Identifying a crystal with a given band gap among crystals that contain gallium

Sequential LDA calculations in GPAW are used to identify, among 16 crystals that contain gallium, a crystal with a band gap of 0.498 eV within 0.100 eV. Structural relaxation was performed with PBEsol before the property calculations.

The mean atomic mass of each candidate is known beforehand and listed below.

```
candidate     structure  mean atomic mass (u)
GaHO2              Pnma                 25.68
Sc2AlGaS6            Cm                 37.90
ScGaIn2N4          P3m1                 50.04
Ga2PbO4            Ama2                 58.66
GaB2P3             Imm2                 30.71
Ga2AsP              R3m                 61.34
GaTlTeSe           P4mm                120.17
GaIn2Sb3           P3m1                110.77
Al3Ga2InP6           Pm                 43.42
AlGaSbP            Pmm2                 62.36
HfGa2Co2         I4/mmm                 87.16
Mg2Al3GaO8           Cm                 23.38
Ga2InN3            P3m1                 49.38
Sc2AlGa3P3N3         Cm                 38.42
AlGa2P3              Cc                 43.23
Ga3PN2            I-4m2                 44.69
```

The selection is guided by earlier results for crystals that contain gallium: in these, the band gap mostly falls as the mean atomic mass rises.

The first calculation, for GaHO2, yields 3.510 eV. The next candidate, GaIn2Sb3, has a higher mean atomic mass of 110.77 u, chosen because the last result was too high. Its result is 0.000 eV. From a linear fit to the last two results, the target corresponds to a mean atomic mass near 98.70 u. HfGa2Co2, at 87.16 u, is calculated next: 0.000 eV. The value falls short of the target. AlGaSbP, whose mean atomic mass is lower at 62.36 u, is calculated next. It gives 0.207 eV. Linear estimate: mean atomic mass of about 27.50 u. Among the remaining candidates, GaB2P3 (30.71 u) is nearest and yields 0.477 eV. This crystal meets the criterion. The search ends after five runs.